Among 11 crystals that contain nickel, we are looking for one with a maximum atomic spin moment of 3.588 μB, within 0.100 μB. We compute the maximum atomic spin moment for one crystal after another, using vdW-DF in SIESTA. The geometry of each crystal comes from an earlier relaxation with PBE. Each candidate's density of states near the Fermi level is already known from earlier calculations, and the table collects them:

```json
[
  {"candidate": "MnNi (P4/mmm)", "DOS within 0.2 eV of the Fermi level (states/eV per atom)": 0.739},
  {"candidate": "CoNi2Pt (P4mm)", "DOS within 0.2 eV of the Fermi level (states/eV per atom)": 1.323},
  {"candidate": "FeNi (P4/nmm)", "DOS within 0.2 eV of the Fermi level (states/eV per atom)": 0.864},
  {"candidate": "Ni2PdPt (P4mm)", "DOS within 0.2 eV of the Fermi level (states/eV per atom)": 1.407},
  {"candidate": "CoNi2Pd (P-6m2)", "DOS within 0.2 eV of the Fermi level (states/eV per atom)": 1.272},
  {"candidate": "Mn3CoNi4 (Cmmm)", "DOS within 0.2 eV of the Fermi level (states/eV per atom)": 0.846},
  {"candidate": "FeNi2Pt (P4mm)", "DOS within 0.2 eV of the Fermi level (states/eV per atom)": 1.169},
  {"candidate": "CrNi3 (R-3m)", "DOS within 0.2 eV of the Fermi level (states/eV per atom)": 1.561},
  {"candidate": "FeCoNi (P2/m)", "DOS within 0.2 eV of the Fermi level (states/eV per atom)": 0.823},
  {"candidate": "Fe2CoNiB4 (Pm)", "DOS within 0.2 eV of the Fermi level (states/eV per atom)": 0.492},
  {"candidate": "NiPd (R-3m)", "DOS within 0.2 eV of the Fermi level (states/eV per atom)": 1.638}
]
```

Among crystals that contain nickel, earlier results show that a higher density of states near the Fermi level mostly comes with a smaller maximum atomic spin moment. This guides which candidate we try next.

First up is CoNi2Pt, with a maximum atomic spin moment of 1.757 μB. With the value below the target, MnNi is tried next for its lower density of states near the Fermi level of 0.739 states/eV per atom. The result is 3.599 μB. This is the crystal we were looking for, so the search ends here.